Looking through sheets that contain selenium for a given electron affinity

The task here is to find, among 8 sheets that contain selenium, a crystal whose electron affinity is 4.6 eV within 0.1 eV. Each candidate is calculated in turn with PBE+D3 in PySCF 2.15.1. The atomic positions and cell shapes had already been relaxed with PBE+D3(BJ) before the present calculations.

As a starting point, earlier calculations supply the band gap of each candidate, summarised below.

```
candidate,form,band gap (eV)
SnSe2,5 layers,0.5
Sb4Te3Se3,single layer,0.6
BiSbTeSe2,single layer,0.9
GaSe,2 layers,1.5
InSe,2 layers,1.0
Sb4Se3S3,2 layers,0.9
Sb2Te2Se,single layer,0.7
Bi2Se3,2 layers,0.5
```

For sheets that contain selenium, earlier results indicate that the electron affinity is mostly smaller where the band gap is larger. The choice of candidates follows this trend.

Our first calculation is for GaSe, and the result is 3.9 eV. This is too low, so the next candidate should have a smaller band gap. We take InSe, with a band gap of 1.0 eV, and obtain 4.6 eV. Since the result falls within the tolerance, the search ends with this crystal.